## Searching crystals of space group C2 for a target maximum zone-centre phonon frequency without LO shift

We screened 13 crystals of space group C2 for a maximum zone-centre phonon frequency without LO shift of 683.1 cm⁻¹, within 30.0 cm⁻¹, by calculating one candidate at a time with SevenNet-l3i5+D3(BJ) in SevenNet.

The following table lists the candidates together with their volume per atom, taken from earlier calculations.

```
candidate   volume per atom (Å³)
In2Cu2Se3S                23.485
Zr6TiGeO16                11.222
YScTa2O8                  11.740
Al3In2As5                 25.035
TiC3O8                     9.106
GeC3O8                     9.153
SnC3O8                     9.702
LuYTa2O8                  12.076
Li2TaNbO6                 11.898
AuAsP2S7                  22.364
Si2GePbO8                 14.881
Si3CO8                    11.671
In3As2P                   27.583
```

For crystals of space group C2, earlier results indicated that the maximum zone-centre phonon frequency without LO shift was mostly lower when the volume per atom was larger. The choice of candidates followed this trend. We began with TiC3O8, which gave 1175.4 cm⁻¹. The result exceeded the target, so a candidate with a larger volume per atom was calculated next. For AuAsP2S7, with 22.364 Å³, the result was 694.5 cm⁻¹. This crystal was therefore identified as the one sought, and the search ended after two runs.